Search over biaxial strain in the (0001) plane for the band gap of ZnGaPS (R3m)

Sought: the biaxial strain in the (0001) plane that gives ZnGaPS (R3m) a band gap of 2.55 eV ± 0.01 eV. Method: HSE06@PBE. Program: GPAW. Lattice parameters and atomic positions come from an earlier relaxation with PBEsol. Calculations are available only at -1.5, -1, -0.5 and 0 %.

An initial calculation at 0 % gives 2.74 eV. The value from the first run, taken at the outermost setting, was too high. This left one side of the range open, and -0.5 % was tried next, with the result 2.68 eV. A straight line through the last two results puts the target near -1.58 %. At -1.5 %, the nearest setting available, the value is 2.55 eV. This satisfies the tolerance for the target value 2.55 eV, and the search ends after three runs.

All runs described above are listed below in the order in which they were carried out.

```
strain (%)  band gap (eV)
0                    2.74
-0.5                 2.68
-1.5                 2.55
```